We want to find the thickness of a film with (110) faces at which LiCdAs (half-Heusler) has a band gap of 1.043 eV, to within 0.030 eV. The calculations use PBEsol in GPAW 26.7.0. The geometries come from an earlier relaxation with PBE. In this set of calculations, runs are possible at 4.5, 6.7, 8.9 and 11.2 Å and nowhere in between.

The first run, at 8.9 Å, gives 0.524 eV. The value is too low, and one run alone does not show the direction, so we add a run at 4.5 Å. Result: 1.043 eV. That is within the tolerance, so the search ends here after two runs.